The aim is to find the thickness of a film with (010) faces at which the mean nearest-neighbour distance of TiAl2 (Pmmn) reaches 2.7499 Å, within 0.0004 Å. Calculations with PBEsol in GPAW are used to answer this. Runs can be performed at 3.7, 5.6, 7.5 and 9.4 Å, and at no settings in between.

The search begins at 5.6 Å, with a result of 2.7491 Å.

The result falls short of the target, and one run is not enough to tell which way to go. At 7.5 Å, the second run yields 2.7500 Å.

This is within the tolerance of the target, so the search ends here.